Which pressure brings the volume per atom of Ti (hcp) to 15.972 Å³, within 0.060 Å³, was established by successive r2SCAN calculations with the unnamed code. Calculations are available only at 0, 3, 6, 9 and 12 GPa, so the search is confined to these settings.

The value obtained at 0 GPa, the starting point, is 17.305 Å³. Because pressure lowers the volume per atom, a result that is too high points to the side of the range where 3 GPa lies, and the run at that setting gave 16.886 Å³. From the last two runs, a linear estimate puts the target at roughly 9.5 GPa. The closest setting that can be used is 9 GPa, where the value is 16.160 Å³. The last step went in the right direction but not far enough, so the next calculation is made further on, at 12 GPa. It gives 15.845 Å³. No available setting meets the target of 15.972 Å³ within the tolerance. It falls between the results of the adjacent settings 9 GPa and 12 GPa, of which 12 GPa comes closest with 15.845 Å³. Linear interpolation between them places the target at roughly 10.8 GPa.